This search looks for the biaxial strain in the (0001) plane that brings the volume per atom of SnC (P6_3mc) to 16.11 Å³ within 0.04 Å³. All runs use PBEsol in GPAW 26.7.0. The available settings are 0, +1, +2 and +3 %, and runs at settings in between are not possible.

At +3 %, the first result is 16.65 Å³. At present the value is too high. Physics tells us that stretching a crystal usually gives it more volume, so +2 % comes next. Its result is 16.38 Å³.

The linear estimate through the last two points is about +1.0 %. At +1 %, the nearest setting available, the result is 16.12 Å³. With this result inside the tolerance, no further runs are needed.

All of the runs mentioned above appear in the following table, in the order they were carried out.

<table>
<tr><th>strain (%)</th><th>volume per atom (Å³)</th></tr>
<tr><td>3</td><td>16.65</td></tr>
<tr><td>2</td><td>16.38</td></tr>
<tr><td>1</td><td>16.12</td></tr>
</table>